The question is at which strain along [001] under uniaxial stress the transverse strain of SiC (zinc blende) comes to −0.260 %, within 0.060 %. It is settled by Tersoff calculations run in LAMMPS 22 Jul 2025. The settings open to us are limited to -2.4, -1.2, +1.2 and +2.4 %.

A first calculation at +2.4 % yields −0.548 %. A crystal that is stretched in one direction usually shrinks across it. With the current value too low, that points to −1.2 %, which gives 0.292 %. Drawing a straight line through the last two results puts the target near +1.2 %. Next run at +1.2 %, the nearest available, gives −0.279 %. This is within the tolerance, so the search ends.

Table of these runs, chronological:

```
strain (%)  transverse strain (%)
2.4                        −0.548
−1.2                        0.292
1.2                        −0.279
```